Using TPSS in Quantum ESPRESSO 7.5, we calculate the band gap of 8 crystals that contain caesium one by one until a value of 2.844 eV, within 0.200 eV, is found. Relaxation of the crystal structures had been carried out earlier, with PBE.

The mean atomic mass of each candidate is already known and is listed below.

```
candidate          structure  mean atomic mass (u)
Cs2BaZrS4              P-3m1                 77.83
CsAu3O2                P-3m1                125.97
Cs2Au2IBr5              Fmm2                118.62
CsCaF3      cubic perovskite                 46.00
CsNbO3                  Amm2                 54.76
CsLiTa2O6               Amm2                 59.77
Cs2Ag2IBr5              Fmm2                100.80
CsMnI3              P6_3/mmc                113.71
```

Earlier results for crystals that contain caesium show that those with a higher mean atomic mass mostly have a smaller band gap. This tendency guides the choice among the candidates.

A first calculation for CsNbO3 yields 3.971 eV.

Since the result is too high, the next candidate should have a higher mean atomic mass. We choose Cs2BaZrS4, with 77.83 u, and obtain 0.000 eV.

A straight line through the last two results puts the target at a mean atomic mass of about 61.31 u. Of the crystals left, CsLiTa2O6 comes nearest, with 59.77 u, and gives 2.902 eV.

No further crystals need to be examined, since this one meets the target within the tolerance.